# Effect of biaxial strain in the (001) plane on the maximum atomic spin moment of Fe2CoPd (P4/mmm), with a target value in view

At which biaxial strain in the (001) plane does the maximum atomic spin moment of Fe2CoPd (P4/mmm) reach 2.82 μB, within 0.01 μB? I answer this with PBEsol calculations in FLEUR. All calculations start from structures relaxed with PBE. I can run calculations only at the following settings: -4.5, -3, -1.5 and 0 %.

Run one, at 0 %: 2.88 μB. My first run used the setting at one end of the range, and its result came out too high. That leaves only settings on one side, so I ran -3 % next, which gives 2.82 μB. It matches the target of 2.82 μB within the tolerance. Search complete.